This search determines the thickness of a film with (11-20) faces that brings the maximum atomic spin moment of MgNiO2 (R-3m) to 1.210 μB, within 0.020 μB. Calculations use PBE and are performed in SIESTA 5.4.2. Structural relaxation was performed separately, with PBEsol. Runs are available only at the following settings: 4.5, 6, 7.4 and 8.9 Å.

Starting at 6 Å, the result is 1.425 μB.

The value is too high, and the direction of change is not yet known. A second run at 4.5 Å gives 1.220 μB. This is within the tolerance, and the search ends.